# Screening of crystals that contain magnesium for a chosen bulk modulus

Goal: a bulk modulus of 37.3 GPa (tolerance 6.0 GPa) among 15 crystals that contain magnesium. Method: MACE-MPA-0 in MACE, one candidate per run. The formation energy of each candidate is known from earlier calculations and is listed below.

| candidate | structure | formation energy (eV/atom) |
|---|---|---|
| Na2Mg2SbP | Cm | −0.389 |
| Sr2Li2Mg2O5 | P-3m1 | −2.456 |
| CaLaMg4 | F-43m | −0.110 |
| MgZn2CdGe2O8 | Imm2 | −1.787 |
| MgAl | WC type | 0.037 |
| Mg2Zn3CdO6 | Pmmm | −1.808 |
| MgZn5O6 | R3 | −1.773 |
| MgTeO4 | Cmcm | −1.640 |
| MgZn3Se4 | Cm | −0.848 |
| MgZnAl2Ga2O8 | Imm2 | −2.525 |
| LiMg2Ga | Heusler | −0.176 |
| MgTa2SiO8 | P2 | −2.930 |
| Mg3Cd5SeS7 | P3m1 | −0.927 |
| Mg2ZnHg3O6 | C2/m | −1.396 |
| LiMgGa2 | P2/m | −0.232 |

Earlier results for crystals that contain magnesium link the two properties: a higher formation energy mostly means a lower bulk modulus. I pick the candidate accordingly.

My first calculation was for CaLaMg4. It gave 31.0 GPa. To bring the value up, I picked LiMg2Ga, with a lower formation energy (−0.176 eV/atom), and got 32.4 GPa. This crystal is the one I was looking for.